### Screening indium-doped crystals for a given substitution energy

Using CP2K with PBE, we calculate the substitution energy of 11 indium-doped crystals one at a time until one comes within 0.3 eV of 1.5 eV. The table below summarizes what earlier calculations give for the distance to the site's neighbours of each candidate.

```
candidate  crystal structure                             defect  mean distance to neighbours (Å)
Ti2CuS4               spinel         In-doped, cell of 28 atoms                            2.455
SnO2                    Pa-3         In-doped, cell of 24 atoms                            2.204
Ge                  P6_3/mmc         In-doped, cell of 36 atoms                            2.622
BiSbTe3                    –  In-doped, sheet, cell of 20 atoms                            3.074
SiGe2C                 P-4m2         In-doped, cell of 32 atoms                            2.517
ZnHg2Te3                  C2         In-doped, cell of 24 atoms                            2.940
KLaTi2O6                Amm2         In-doped, cell of 30 atoms                            2.165
ReMoTe2S2               Imm2         In-doped, cell of 24 atoms                            2.684
Si3Ge4Sn                 R3m         In-doped, cell of 32 atoms                            2.600
SiGe4Sn3                P3m1         In-doped, cell of 32 atoms                            2.683
YF3                ReO3 type         In-doped, cell of 32 atoms                            2.138
```

For indium-doped crystals, a larger distance to the site's neighbours has mostly gone along with a lower substitution energy in earlier results. That trend guides which candidate to try. We begin with In-doped KLaTi2O6, whose substitution energy comes out as 6.9 eV. With the result above the target, we try In-doped ReMoTe2S2, whose distance to the site's neighbours of 2.684 Å is larger. Its result is 1.1 eV. A straight line through the last two results puts the target at a distance to the site's neighbours of about 2.648 Å. Of the remaining candidates, In-doped Ge (2.622 Å) comes closest, and it gives 0.7 eV. Contrary to expectation, In-doped Ge takes us further from the target. The distance to the site's neighbours is evidently not the whole story, and the search continues. With the result below the target, we try In-doped Ti2CuS4, whose distance to the site's neighbours of 2.455 Å is smaller. Its result is 0.7 eV. With the result below the target, we try In-doped SnO2, whose distance to the site's neighbours of 2.204 Å is smaller. Its result is 1.5 eV. That makes it the crystal the search was after, and it ends after five runs.